### Looking through crystals that contain lithium for the right mean nearest-neighbour distance

Here is the search for a mean nearest-neighbour distance of 2.33 Å, within 0.03 Å, among 12 crystals that contain lithium. Each candidate was calculated in turn with PBE in ABINIT 10.8.3. Here are the known values of the mean atomic mass for all the candidates.

| candidate | structure | mean atomic mass (u) |
|---|---|---|
| Li4GeS2O2 | Cmcm | 21.8 |
| LiH | rock salt | 4.0 |
| Li4GeS4 | Cmcm | 25.4 |
| SrLi2Ta2S7 | I4/mmm | 57.3 |
| LiSbO2 | R-3m | 40.2 |
| Li2SiO3 | Cmc2_1 | 15.0 |
| NaLiS | half-Heusler | 20.7 |
| Li8Ge2SO7 | Pm | 19.2 |
| CaLiAlF6 | P-31m | 20.9 |
| LiPSe2 | Cc | 49.0 |
| LiNbO3 | C2/c | 29.6 |
| LiAlO2 | P3m1 | 16.5 |

Earlier results for crystals that contain lithium show that those with a higher mean atomic mass mostly have a larger mean nearest-neighbour distance as well, so I used that to guide the choice.

First up was SrLi2Ta2S7, with a result of 2.49 Å.

To bring the value down, I chose LiPSe2, with a lower mean atomic mass of 49.0 u, and it gave 2.40 Å.

The last two results, joined by a straight line, point to a mean atomic mass of about 42.5 u. Among those left, LiSbO2 is closest with 40.2 u. Its result was 2.34 Å.

That matches the target of 2.33 Å, so the search among the crystals ended here after three runs.